Ge5Te4S (I4/mmm): setting the lattice parameter c by changing the pressure

This search looks for the pressure at which the lattice parameter c of Ge5Te4S (I4/mmm) comes to 29.535 Å, within 0.050 Å. Each run uses PET-OMat-S in UPET. Only the values 0, 1, 2 and 4 GPa can be sampled in the calculations.

The search begins at 0 GPa, which gives 29.669 Å.
The last value was too high. It is known that pressure usually shortens the lattice parameters. This points to 2 GPa as the next setting. The run gave 29.217 Å.
A straight line through the last two runs reaches the target at about 0.6 GPa. The nearest available setting is 1 GPa, which gives 29.420 Å.
The results for 0 GPa and 1 GPa lie on either side of the target of 29.535 Å. These settings are neighbours. Neither is within the tolerance, so no setting fits. The nearest result is 29.420 Å, from 1 GPa. Between the two, a straight line reaches the target at about 0.5 GPa.